The task is to find the strain along [0001] under uniaxial stress at which BaPbTeSe (R3m) has a volume per atom of 36.63 Å³, to within 0.01 Å³. I use PBE in GPAW for the runs. The available settings are -0.5, 0, +0.5 and +1 %. I cannot run the calculation at any other value.

The first run, at 0 %, gives 36.57 Å³. So far the result has been too low. Stretching a crystal usually gives it more volume, which is why I chose +0.5 % for the next run. The result was 36.63 Å³. The search is complete after two runs, as the result falls within the tolerance.